## A worked example: pressure and the change in volume per atom of Al4C3 (R-3m)

For Al4C3 (R-3m), we look for the pressure that gives a change in volume per atom of −3.24 % (within 0.40 %). Calculations with PBEsol in Quantum ESPRESSO 7.5 will tell us. Runs are possible at 4, 8, 12 and 16 GPa, and at no other setting.

First try: 4 GPa. This gives −2.29 %. We started at the extreme setting. The value was too high. So we can only move in one direction, and 8 GPa comes next. It gives −4.34 %. No setting reaches the target. The target of −3.24 % lies between the results for 4 GPa and 8 GPa, which are neighbours, but neither is within the tolerance. The closest is 4 GPa, with −2.29 %. A straight line between the two results reaches the target at about 5.9 GPa.